## Matching a target mean nearest-neighbour distance in CdSe (zinc blende) by varying the share of Cd replaced by Zn

The share of Cd replaced by Zn is sought at which the mean nearest-neighbour distance of CdSe (zinc blende) reaches 2.535 Å, within 0.006 Å. This is answered by calculations with PBE in VASP 6.6.1. Calculations can be carried out at 0, 25, 50, 75 and 100 %, and at no other settings.

A first run at 50 % gives 2.546 Å. This is too high. From one run, the direction is not known. So a second run is made at 100 %. It gives 2.484 Å. The target is bracketed by 50 % and 100 %. A setting in between, 75 %, is taken. It gives 2.518 Å. Between 50 % and 75 %, no further settings are available. The target of 2.535 Å falls between their results, but neither is within the tolerance. The closer value, 2.546 Å, is given by 50 %. By a straight line between the two results, the target would be reached at about 60 %.